We run UPET with PET-OMat-S at several values of the biaxial strain in the (110) plane until the in-plane stress of Zn2SeS (P-4m2) lies within 0.1 GPa of 0.6 GPa. Runs are possible only at -1.5, -0.75, +0.75 and +1.5 %, and the search therefore stays within this set.

At −1.5 %, the first calculation yields −1.3 GPa. The current value is too low. Since more stretching needs more tensile stress, the search moves to +0.75 %, which gives 0.6 GPa. The value falls within the tolerance. We stop the search.